Among 10 crystals that contain aluminium, a crystal with a phonon-limited resistivity at 300 K within 3.0 μΩ cm of 73.5 μΩ cm is sought. Each candidate is calculated in turn with PBEsol, using the unnamed code.

The Fermi velocity of each candidate, known from earlier calculations, is listed below.

```
candidate              mean Fermi velocity (×10⁵ m/s)
AlCuAg (half-Heusler)                           11.46
HfAl2 (I4/mmm)                                   5.70
TiAlCuIr (F-43m)                                 2.75
Ti2AlN (R3m)                                     3.48
Al2Au (antifluorite)                            10.88
Mo2AlC (P-6m2)                                   3.61
TaAl2Rh (P4/mmm)                                 4.97
TiAlNi2 (Heusler)                                3.08
Ti2AlAg (P3m1)                                   2.63
Hf2AlN (R-3m)                                    5.17
```

Among crystals that contain aluminium, a higher Fermi velocity has mostly gone with a lower phonon-limited resistivity at 300 K in earlier results, and the search uses this as a guide.

For the first candidate, Al2Au, the phonon-limited resistivity at 300 K comes out as 5.8 μΩ cm.

This is too low, so a crystal with a lower Fermi velocity is next: TiAlCuIr, with a Fermi velocity of 2.75 ×10⁵ m/s. It gives 71.6 μΩ cm.

The crystal matches the target value 73.5 μΩ cm within the tolerance, which ends the search.